Identification of a crystal with a prescribed maximum zone-centre phonon frequency without LO shift among crystals of three elements

Which of 10 crystals of three elements has a maximum zone-centre phonon frequency without LO shift of 392.20 cm⁻¹, to within 10.00 cm⁻¹, is determined by calculating one candidate after another with PBE in VASP.

The bulk modulus of each candidate, known from earlier calculations, is listed in the following table.

| candidate | structure | bulk modulus (GPa) |
|---|---|---|
| SrSnO3 | cubic perovskite | 142 |
| K6ZnTe4 | P6_3mc | 15 |
| TaCo2Ir | P4/mmm | 271 |
| In5Sb4As | I-4m2 | 38 |
| Al5InP6 | P31m | 79 |
| Al2CuAg2 | Immm | 97 |
| In3Sb2P | I-4m2 | 42 |
| In3I2Br | P-6m2 | 15 |
| Na6BiSb | P-6m2 | 18 |
| Co3PdSi4 | R3 | 199 |

For crystals of three elements, a higher bulk modulus has been found in earlier results to go mostly with a higher maximum zone-centre phonon frequency without LO shift, and the selection was guided accordingly. A first calculation is performed for In3I2Br and yields a maximum zone-centre phonon frequency without LO shift of 95.56 cm⁻¹. A crystal with a higher bulk modulus is required because the result lies below the target. Co3PdSi4, with a bulk modulus of 199 GPa, is calculated next and gives 394.19 cm⁻¹. This crystal is thus the one sought, and no further candidates were calculated. In total, two runs were made.